## Working out the strain along [100] under uniaxial stress needed for a given volume per atom in Ti2CoCu (P4/mmm)

We used the unnamed code with r2SCAN to work out which strain along [100] under uniaxial stress gave Ti2CoCu (P4/mmm) a volume per atom of 13.573 Å³, allowing 0.008 Å³ either way. Only the settings -2, -1, 0, +1 and +2 % are admissible for the calculations.

The first run, at 0 %, gave 13.512 Å³. At this point the value was too low. We knew that stretching a crystal usually gives it more volume, so we moved to +1 %, which gave 13.550 Å³. We drew a straight line through the last two points, which hit the target near +1.6 %. We ran at +2 %, the closest setting we had, and got 13.590 Å³. So the search ended without a setting that hit 13.573 Å³. The results for +1 % and +2 % sat on either side of it, and no setting lay between those two. Neither was within the tolerance. The nearer was +2 %, giving 13.590 Å³. By linear interpolation the target would have been reached at about +1.6 %.